## Finding the strain along [010] under uniaxial stress that gives Ta2SN (Amm2) a set volume per atom

The task was to find the strain along [010] under uniaxial stress that brought the volume per atom of Ta2SN (Amm2) to 13.921 Å³, within 0.010 Å³. Calculations were done with PET-OMAD-S in UPET. Runs were possible only at -2.4, -1.2, 0, +1.2 and +2.4 %.

The first run, at 0 %, gave 13.778 Å³. The value was too low. Since stretching a crystal usually gives it more volume, the next run used +1.2 %, which gave 13.852 Å³. A straight line through the last two runs reached the target at about +2.3 %. The nearest available setting was +2.4 %, which gave 13.924 Å³. This was within the tolerance, and the search ended after three runs.